### The share of Te replaced by Se at which CdTe (zinc blende) attains a prescribed density

The density of CdTe (zinc blende) is to be brought to 5.246 g/cm³, within 0.005 g/cm³, by choosing the share of Te replaced by Se. Calculations use BLYP in SIESTA 5.4.2. Only the settings 0, 25, 50, 75 and 100 % are available for calculation.

Starting at 100 %, the result is 5.175 g/cm³. At the starting setting, which lies at one end of the range, the value came out too low. All remaining candidates lie on one side of this setting. Of these, 75 % was run next. Its result is 5.218 g/cm³. A linear estimate gives about 59 %. The nearest setting that can be used is 50 %. It gives 5.247 g/cm³. The target is met within the tolerance. The search ends with this run.